The task is to find, among 9 crystals of space group Fm-3m that contain oxygen, a crystal whose minimum direct gap is 2.03 eV, with a tolerance of 0.04 eV. Each candidate is calculated in turn using r2SCAN+rVV10 in VASP 6.6.1. The geometries were not relaxed with the method used here but beforehand with PBEsol.

The mean atomic mass is already known for every candidate and is listed in the table below.

```
candidate	mean atomic mass (u)
BaTi2PbO6	54
Ba2ZrTiO6	51
TaAlGe2O6	45
HfTiGe2O6	47
Mg2HfTiO6	37
Ba2TiSnO6	54
BaSrTi2O6	42
HfTiSn2O6	56
HfTiPb2O6	74
```

Earlier results for crystals of space group Fm-3m that contain oxygen show that those with a higher mean atomic mass mostly have a larger minimum direct gap. This guides the choice of the next candidate.

1. We start with BaTi2PbO6. Its minimum direct gap is 2.30 eV.
2. That is too high, so the next candidate is a crystal with a lower mean atomic mass: HfTiGe2O6, whose mean atomic mass is 47 u. It gives 2.05 eV.

This is the crystal that was sought, so the search stops after two runs.